Task: find which of 9 crystals of space group R-3m that contain tellurium has a minimum direct gap of 1.5 eV, within 0.1 eV. Minimum direct gap calculated one candidate at a time with PBEsol in FLEUR MaX-R8.1. Geometry from a prior relaxation with r2SCAN.

Table of candidates with mean atomic mass, known in advance:

```
candidate  mean atomic mass (u)
GeSnTe2                   111.6
CsPt2Te3                  151.0
SrPbTe2                   137.5
Sr2TeS                     83.7
Ca2TeS                     60.0
SrCaTe2                    95.7
SrMgTe2                    91.8
Mg2TeS                     52.1
Pb5Te2Se3                 152.8
```

Guide for the search: in earlier results for crystals of space group R-3m that contain tellurium, minimum direct gap mostly falls as mean atomic mass rises, a higher mean atomic mass going with a smaller minimum direct gap.

CsPt2Te3 first. Result 0.7 eV. This is too low, so the next candidate has a lower mean atomic mass: SrCaTe2, with 95.7 u. It gives 2.5 eV. From the last two results, linearly, target at mean atomic mass ≈ 126.4 u. SrPbTe2 comes closest with 137.5 u and gives 1.5 eV. Accepted as the crystal looked for. Total: three runs.